### Finding a crystal with a target density among crystals with the spinel structure

Among 10 crystals with the spinel structure, we look for one whose density comes to 6.182 g/cm³, with a tolerance of 0.070 g/cm³. We compute the density candidate by candidate, using MACE-MPA-0 in MACE.

For every candidate, the mean atomic mass is already known. The table shows these values.

| candidate | mean atomic mass (u) |
|---|---|
| SiSn2N4 | 45.93 |
| Fe2HgS4 | 62.93 |
| LiTi2O4 | 23.81 |
| ZnGa2O4 | 38.40 |
| In2CdS4 | 67.18 |
| ZnCo2Se4 | 71.30 |
| Cu2SnO4 | 44.26 |
| GeFe2O4 | 35.47 |
| AlCo2O4 | 29.83 |
| Ni2AgTe4 | 105.09 |

The choice follows a trend from earlier results. In crystals with the spinel structure, the density is mostly higher when the mean atomic mass is higher.

We begin the search with Fe2HgS4. Its density comes out as 5.894 g/cm³.

Because the result is too low, we move to a higher mean atomic mass and choose ZnCo2Se4 (71.30 u). Its result is 6.202 g/cm³.

The search stops here, after two runs, because this crystal meets the target closely enough.